For InN (rock salt) I look for the share of In replaced by Sc at which the volume per atom comes to 11.449 Å³, within 0.060 Å³, using MS2 calculations in VASP. For this question I work with the settings 0, 25, 50, 75 and 100 % only, because those are the ones at which a run can be done.

My first calculation is at 75 %. It gives 11.759 Å³.

Too high, then. I do not yet know which way to move, so I try 25 %, which gives 12.329 Å³.

The direction was wrong, so I turn round and go to 100 %. This gives 11.447 Å³.

This is close enough to the target of 11.449 Å³, and the search ends after three runs.

Interpolated between the runs, the setting for exactly 11.449 Å³ comes to about 99.8 %.